For Ba2YNbO6 (Fm-3m), the mean nearest-neighbour distance is to be brought to 2.2039 Å, within 0.0020 Å, by choosing the shear strain between [110] and [001]. Calculations with PET-OMAD-S in UPET 0.3.1 at different settings settle the question. Here the available settings are 0, +1.8, +3.6 and +5.4 %, and results exist for no others.

We begin at 0 % and obtain 2.2111 Å.

We started at one end of the available settings, and the value there is too high. Only the settings on the opposite side can help, so the next run uses +3.6 % and yields 2.1986 Å.

On a straight line through the last two points, the target lies at about +2.1 %. The closest setting we can use is +1.8 %, and there the result is 2.2050 Å.

With this result inside the tolerance, the search is finished.